Which of 13 crystals of space group R-3m that contain platinum has a maximum zone-centre phonon frequency without LO shift of 282.13 cm⁻¹, within 3.00 cm⁻¹? We calculate the maximum zone-centre phonon frequency without LO shift for one candidate at a time, with EAM in LAMMPS.

For each candidate, earlier calculations provide the bulk modulus. We list these values below.

```
candidate	bulk modulus (GPa)
Fe2Ni2Pt	159.37
Ni2PdPt	177.76
Al2Cu5Pt	98.14
Al2Co5Pt	186.12
FeNi2Pt2	170.57
FeCo2Pt4	233.39
PdPt4	274.57
Ag5Pt3	171.57
Fe2NiPt	158.78
NiAgPt2	189.23
FeCoPt2	217.22
NiCu2Pt	152.55
Cu3Pt2	156.05
```

Earlier results for crystals of space group R-3m that contain platinum show that those with a higher bulk modulus mostly have a lower maximum zone-centre phonon frequency without LO shift. We use this to guide the choice. The search begins with NiAgPt2, at a maximum zone-centre phonon frequency without LO shift of 253.44 cm⁻¹. We need a higher value, so we move to a lower bulk modulus. Cu3Pt2 has 156.05 GPa and gives 255.37 cm⁻¹. Below the target. Next comes NiCu2Pt, with a lower bulk modulus of 152.55 GPa. It gives 283.54 cm⁻¹. This is the crystal we are looking for, so the search ends.